The target is a mean nearest-neighbour distance of 2.5606 Å for NiCu7Ag2Pt2 (Pmmm), within 0.0030 Å. The setting to vary is the biaxial strain in the (001) plane. Each run uses EAM in LAMMPS. The search is limited to the settings -3.6, -2.4, -1.2 and 0 %.

A run at 0 % comes first. It returns 2.5785 Å. The value so far is too high. We know that stretching a crystal usually moves its atoms apart. The next setting is therefore -1.2 %. It gives 2.5742 Å. This moved toward the target but did not reach it. The next setting is -3.6 %, beyond the last. It yields 2.5282 Å. From the last two runs, a straight line gives about -1.9 %. We take -2.4 %, the nearest setting. It returns 2.5597 Å. The result is close enough to 2.5606 Å. No further run is needed.